Screening crystals of space group Fmm2 for a target minimum optical phonon frequency

Among 13 crystals of space group Fmm2, the aim is a minimum optical phonon frequency of 101 cm⁻¹ within 5 cm⁻¹. Candidates are calculated one after another with PET-MAD-S 1.6 in UPET 0.3.1. Earlier calculations give the following values of bulk modulus for the candidates.

```json
[
  {"candidate": "ZrHfTa2Si2", "bulk modulus (GPa)": 150.4},
  {"candidate": "TiZnCu2Se2S2", "bulk modulus (GPa)": 74.6},
  {"candidate": "TaNb7N8", "bulk modulus (GPa)": 263.9},
  {"candidate": "NbWMoSi6", "bulk modulus (GPa)": 180.5},
  {"candidate": "W10Si5Ge", "bulk modulus (GPa)": 249.9},
  {"candidate": "ZrTa2NbSi2", "bulk modulus (GPa)": 160.2},
  {"candidate": "W2MoSi5Ge", "bulk modulus (GPa)": 191.6},
  {"candidate": "WMo3N4", "bulk modulus (GPa)": 291.3},
  {"candidate": "W5Si7Ge3", "bulk modulus (GPa)": 192.2},
  {"candidate": "Ag2HgSnTe2S2", "bulk modulus (GPa)": 45.2},
  {"candidate": "Si3Sn", "bulk modulus (GPa)": 68.2},
  {"candidate": "Na2HgSnTe2S2", "bulk modulus (GPa)": 27.9},
  {"candidate": "V3GeTe5Se", "bulk modulus (GPa)": 84.5}
]
```

For crystals of space group Fmm2, earlier results point to a trend: a higher bulk modulus mostly comes with a higher minimum optical phonon frequency. The choice of candidates follows it.

For W2MoSi5Ge, the first candidate, the result is 144 cm⁻¹. This is too high, so a crystal with a lower bulk modulus comes next: TiZnCu2Se2S2, whose bulk modulus is 74.6 GPa. It gives 68 cm⁻¹. According to a straight line through the last two results, the target corresponds to a bulk modulus near 125.4 GPa. ZrHfTa2Si2, whose bulk modulus of 150.4 GPa is closest among those left, yields 100 cm⁻¹. Since the result falls within the tolerance of the target, this crystal is the answer and the search ends.